Choosing the biaxial strain in the (111) plane that gives C (diamond) a wanted density

We look for the biaxial strain in the (111) plane at which C (diamond) has a density of 3.560 g/cm³. A deviation of up to 0.020 g/cm³ is accepted. The calculations use PET-MAD-S 1.6 in UPET 0.3.1. The only settings that can be computed are -2.4, -1.2, 0, +1.2 and +2.4 %.

The first run is at +2.4 %. It gives 3.392 g/cm³. The last value was too low. It is known that stretching a crystal usually lowers its density. We therefore try 0 %. With this setting the result is 3.547 g/cm³. The result falls inside the tolerance. The search is complete.